**A crystal with a chosen minimum optical phonon frequency among crystals of space group P-4m2**

For 15 crystals of space group P-4m2 I look for a minimum optical phonon frequency of 53.62 cm⁻¹, allowing 2.00 cm⁻¹. The minimum optical phonon frequency is calculated in MACE with MACE-MPA-0, one candidate after another. From earlier calculations, the candidates have the bulk moduli shown here.

\begin{tabular}{lr}
\hline
candidate & bulk modulus (GPa) \\
\hline
VWC2 & 187.3 \\
InBP2 & 80.3 \\
TaSi3Ge4 & 66.9 \\
Ni3Cu3Sb2 & 130.6 \\
TaSnC2 & 114.2 \\
Fe3Co2Pt7 & 238.5 \\
In4SbAsP2 & 54.6 \\
TiTa3Co8 & 224.4 \\
Mn2Ni3Ag3 & 122.9 \\
Co4Ni3Cu & 202.8 \\
LiMg2In2Ir3 & 124.4 \\
LiGa3As2Se2 & 44.1 \\
V3Mn3Ga2N2 & 145.4 \\
Pt2NCl & 97.2 \\
TlCuTe2 & 37.0 \\
\hline
\end{tabular}

In earlier results for crystals of space group P-4m2, crystals with a higher bulk modulus mostly had a higher minimum optical phonon frequency. I rely on this when picking the next candidate. Beginning with Mn2Ni3Ag3, I get 89.25 cm⁻¹. The value exceeds the target. Next comes LiGa3As2Se2, with a lower bulk modulus of 44.1 GPa, and it gives 54.34 cm⁻¹. The search is complete after two runs, since this is the crystal sought.